## Which of the crystals of four elements has the wanted band gap

I looked for a crystal among 11 crystals of four elements with a band gap of 3.21 eV within 0.10 eV, calculating one candidate at a time with TASK in VASP. Before these calculations, the structures were relaxed with PBEsol, a different method. The candidates and their known mean atomic masses are as follows.

```
candidate,mean atomic mass (u)
Ca2MgHg3O6 (C2/m),66.9
ZnSn4Te4Se (R3m),113.0
GaAuHg2Te4 (I-4),147.3
ZnPb4Te4Se (R3m),148.4
Hg5Te2Se2S (R3m),144.8
Al3In2As4P (Imm2),64.1
GaInSbAs (P2),95.3
K3NaH4S4 (P1),22.7
GdBi2ClO4 (P4/mmm),84.3
BaSrTi2O6 (Pmm2),41.7
CaMg2Hg3O6 (C2/m),65.5
```

Earlier results for crystals of four elements point to a rule that holds for most of them: a higher mean atomic mass goes with a smaller band gap. The candidates were picked on that basis.

1. First candidate: GdBi2ClO4, giving 2.17 eV.
2. The value is too low, so a lower mean atomic mass is needed. CaMg2Hg3O6, at 65.5 u, gives 3.17 eV.

So this crystal is the one that was wanted, and no further candidates need to be checked.